For SiC (wurtzite), runs with PET-MAD-S 1.6+D3(BJ) in UPET were used to locate the strain along [1-100] under uniaxial stress that gives a mean nearest-neighbour distance of 1.852 Å ± 0.001 Å. Calculations are available only at the following settings: -3, -2, -1 and 0 %.

Starting at -2 %, the value obtained is 1.861 Å.

As stretching a crystal usually moves its atoms apart, and the value obtained so far was too high, the search continued with -3 %. The result was 1.852 Å.

As the result falls within the tolerance, the search is complete.